Which of the crystals that contain nitrogen has the required mean nearest-neighbour distance

This search goes through 8 crystals that contain nitrogen one at a time, calculating the mean nearest-neighbour distance with r2SCAN in the unnamed plane-wave code, until one reaches 2.14 Å within 0.01 Å. Each candidate's mean atomic mass, already known, is given below.

| candidate | mean atomic mass (u) |
|---|---|
| ZrHfNb2N4 (Cmmm) | 64 |
| Ga6As3P2N (P31m) | 60 |
| Ge2SiN4 (P2_1/m) | 33 |
| Sc4AlBN6 (P3m1) | 25 |
| Zr3N4 (Fd-3m) | 47 |
| LiGe2N3 (Cmc2_1) | 32 |
| Nb2MoCN2 (I4/mmm) | 54 |
| MoN (zinc blende) | 55 |

The choice is guided by earlier results for crystals that contain nitrogen: in these, a higher mean atomic mass usually comes with a larger mean nearest-neighbour distance.

The search starts with Ge2SiN4, giving 1.77 Å.

Too low. A higher mean atomic mass should help, so ZrHfNb2N4 (64 u) comes next, giving 2.23 Å.

From the last two runs, a linear estimate points to a mean atomic mass of about 58 u. Ga6As3P2N, with 60 u, is closest among the rest and yields 2.22 Å.

The value is too high, so the next candidate, Nb2MoCN2, has a lower mean atomic mass (54 u). It yields 2.14 Å.

This meets the target of 2.14 Å, so it is the crystal in question.